## Finding the strain along [1-100] under uniaxial stress that gives SnSe2 (CdI2 type) the wanted mean nearest-neighbour distance

For SnSe2 (CdI2 type), we look for the strain along [1-100] under uniaxial stress at which the mean nearest-neighbour distance comes to 2.6979 Å, allowing 0.0010 Å either way. We use LDA in GPAW for each calculation. The available settings are -2.25, -1.5, -0.75 and 0 %, and runs can only be done at these values.

Our first run is at −0.75 %. It gives 2.6897 Å. The value so far is too low. Since stretching a crystal usually moves its atoms apart, the next run uses 0 %, and it gives 2.6985 Å. This falls within the tolerance, so the search is finished. An interpolation between the runs puts the exact value of 2.6979 Å at about −0.051 %.